**Finding the share of Si replaced by Sn that gives SiC (wurtzite) a target lattice parameter c**

At what share of Si replaced by Sn does SiC (wurtzite) reach a lattice parameter c of 5.6868 Å, to within 0.0400 Å? Calculations with SevenNet-l3i5 in SevenNet 0.13.0 can settle this. The choice is limited to 0, 33.3, 50, 83.3 and 100 %, so any answer has to be one of those.

The first run, at 100 %, gives 5.8509 Å. Too high on the first try, and that try was already at one end of the range. So the remaining candidates all lie on one side, and the next run uses 83.3 %, giving 5.6969 Å. The result is within the tolerance around the target, which ends the search after two runs.